# Si3N4 (P6_3/m): finding the biaxial strain in the (0001) plane that gives the wanted in-plane stress

I want to know at which biaxial strain in the (0001) plane the in-plane stress of Si3N4 (P6_3/m) reaches -16.03 GPa, within 1.00 GPa. I answer this with non-SCC DFTB calculations in DFTB+. The available runs cover -2.4, -1.2, +1.2 and +2.4 % and nothing in between.

My first calculation is at -1.2 %. It gives -7.64 GPa. At this point the value was too high, and it is known that more stretching needs more tensile stress. Following that, I tried -2.4 %, which gave -15.61 GPa. That is close enough, so no further runs were needed.